Setting the minimum direct gap of Bi2TeSe2 (R-3m) by variation of strain along [0001] under uniaxial stress

The question addressed was at what strain along [0001] under uniaxial stress the minimum direct gap of Bi2TeSe2 (R-3m) would be 1.509 eV, with a tolerance of 0.010 eV. It was answered by a series of HSE06+D3 calculations in VASP 6.6.1. Runs were possible only at the following settings: 0, +1.2, +2.4 and +3.6 %.

A first calculation was carried out at +1.2 % and gave 1.440 eV.

Being too low, the result called for a second run, since one run alone did not indicate the direction. At +2.4 %, the value was 1.515 eV.

As this was within the tolerance, the search stopped at that point.